Finding a crystal with a chosen maximum zone-centre phonon frequency without LO shift among crystals that contain lithium

Which of 13 crystals that contain lithium has a maximum zone-centre phonon frequency without LO shift of 322.98 cm⁻¹, within 20.00 cm⁻¹? I calculate the maximum zone-centre phonon frequency without LO shift candidate by candidate with PET-OMat-S in UPET.

Before starting, I collect the known volume per atom of each candidate from earlier calculations in a table.

```
candidate,structure,volume per atom (Å³)
LiPbBO4,I-4,12.2
NaLi6Sc,R-3m,22.1
CaLiTiH6,F-43m,11.6
LiCuSi2B2,P-3m1,12.6
LiYTa,P6_3/mmc,20.9
Li2Mg4NiPt,R-3m,16.2
Li6Zn2Ir6GeSn,Fmm2,14.0
LiI,rock salt,27.2
Li2Al3Ga,Pmmm,17.7
Li2TiAl,Heusler,14.9
Li4BrN,P-43m,20.7
Li2MgPb,P6_3/mmc,22.7
Li2CrTe2,P-4m2,26.6
```

In earlier results for crystals that contain lithium, the ones with a larger volume per atom have mostly shown a lower maximum zone-centre phonon frequency without LO shift. This guides which candidate I try next.

1. Run 1: LiCuSi2B2, with a maximum zone-centre phonon frequency without LO shift of 772.58 cm⁻¹.
2. With the result above the target, I go to a larger volume per atom and calculate Li2Al3Ga (17.7 Å³). It gives 509.82 cm⁻¹.
3. The linear estimate points to a volume per atom of about 21.3 Å³. I take LiYTa, whose volume per atom of 20.9 Å³ is nearest among the remaining ones, and get 395.02 cm⁻¹.
4. Linear estimate from the last two results: the target at a volume per atom near 22.9 Å³. The closest remaining candidate is Li2MgPb, with 22.7 Å³, and it yields 344.80 cm⁻¹.
5. Too high. The next candidate has a larger volume per atom: Li2CrTe2 (26.6 Å³). The result is 333.96 cm⁻¹.

This crystal is the one I was looking for, so the search ends here.